# A crystal with a target mean nearest-neighbour distance among crystals of space group I4_1/amd

The target is a mean nearest-neighbour distance of 2.7186 Å, within 0.0400 Å, among 12 crystals of space group I4_1/amd. Each candidate's mean nearest-neighbour distance is calculated in turn with PBEsol in CP2K.

The candidates and their known mean atomic masses are as follows.

```
candidate  mean atomic mass (u)
LuVO4                      48.3
SrGa2                      75.7
YAsO4                      38.0
NaReO4                     45.5
LiAu                      102.0
MgMoO4                     30.7
HfSiS4                     55.8
LaVO4                      42.3
TiO2                       26.6
CeO2                       57.4
LiInSe2                    69.9
InPO4                      35.0
```

For crystals of space group I4_1/amd, earlier results show a larger mean nearest-neighbour distance mostly in those with a higher mean atomic mass. The search follows this.

The first candidate is LaVO4, with a mean nearest-neighbour distance of 1.8416 Å. Too low. I moved to a higher mean atomic mass with SrGa2 (75.7 u), which gives 2.8165 Å. The linear estimate from the last two results is a mean atomic mass of about 72.3 u. The closest remaining candidate is LiInSe2, at 69.9 u, giving 2.7078 Å. This crystal is the one being sought, so the search ends after three runs.